This page records a search for the biaxial strain in the plane normal to [001] that gives BaMg2FeH8 (P-3m1) a minimum direct gap of 2.14 eV, within 0.01 eV. All runs were made with r2SCAN in the unnamed code. Runs may be carried out at -1.81, -1.13, 0, +1.32 and +4.36 %, and at no other settings.

The search is started at 0 %, where 2.08 eV results. The value is too low. Since the direction is not yet known, -1.13 % is tried next, and 2.05 eV is obtained.

About +2.26 % is obtained as a linear estimate from the last two runs. +1.32 % is the nearest setting available, and 2.11 eV is found there. Since the last step was in the right direction but too small, +4.36 % is calculated next, yielding 2.15 eV. 2.15 eV at +4.36 % is within the tolerance, so the target is met.